**Searching crystals of space group P1 for a chosen effective electron mass**

Which of these 12 crystals of space group P1 reaches an effective electron mass of 0.345 mₑ? A miss of up to 0.040 mₑ is allowed. We compute the effective electron mass of one candidate after another, using PBEsol in the unnamed code. Below is the band gap for each candidate. These values come from earlier calculations.

<table>
<tr><th>candidate</th><th>band gap (eV)</th></tr>
<tr><td>MgZnCd2Te2Se2</td><td>1.0</td></tr>
<tr><td>ZnBe2Cd3O6</td><td>0.7</td></tr>
<tr><td>Al3GaIn2N6</td><td>2.0</td></tr>
<tr><td>ZnBe2Cd3Se6</td><td>1.3</td></tr>
<tr><td>Sc3AlGa4O12</td><td>3.1</td></tr>
<tr><td>ZrHf2Si3N8</td><td>2.6</td></tr>
<tr><td>ZrHf2Sn3N8</td><td>1.1</td></tr>
<tr><td>ZrHf2Ge3N8</td><td>2.2</td></tr>
<tr><td>TiSiGeSnO8</td><td>3.3</td></tr>
<tr><td>Al2GaInS5O</td><td>1.3</td></tr>
<tr><td>ScAlGa4In2O12</td><td>2.2</td></tr>
<tr><td>MgZnCd2Te3Se</td><td>1.0</td></tr>
</table>

Earlier results for crystals of space group P1 show a pattern. Those with a larger band gap mostly have a larger effective electron mass. This guides our choice.

We begin with ZrHf2Sn3N8. It gives 0.270 mₑ.

The value falls short. We choose ZnBe2Cd3Se6 next, since its band gap, 1.3 eV, is larger. It gives 0.120 mₑ.

The result for ZnBe2Cd3Se6 moved away from the target, against the rule of thumb. So the band gap is not all that counts. We carry on. A larger band gap should bring the value up. So we try Al3GaIn2N6, at 2.0 eV. The result is 0.214 mₑ.

Drawing a straight line through the last two results suggests a band gap of about 3.0 eV. Next is Sc3AlGa4O12, which comes nearest with 3.1 eV. It returns 0.359 mₑ.

This crystal meets the target of 0.345 mₑ. The search is complete.